# Finding the strain along the line at right angles to a shortest lattice vector under uniaxial stress that gives InSe (single layer) the wanted electron affinity

At what strain along the line at right angles to a shortest lattice vector under uniaxial stress does the electron affinity of InSe (single layer) come to 4.280 eV, within 0.008 eV? This is settled by calculations with GPAW 26.7.0 using HSE06@PBE. Before these calculations, all structures were relaxed using PBE. Calculations are available only at -1.6, -0.8, 0, +0.8 and +1.6 %, so the answer has to be drawn from these settings.

At 0 %, the initial calculation yields 4.346 eV.

The result exceeds the target, but one run alone does not reveal which way to move, so a further calculation at +1.6 % follows and gives 4.429 eV.

A straight line through the last two runs reaches the target at about −1.27 %, and the nearest available setting, −1.6 %, gives 4.275 eV.

This lies within the tolerance, and the search ended there.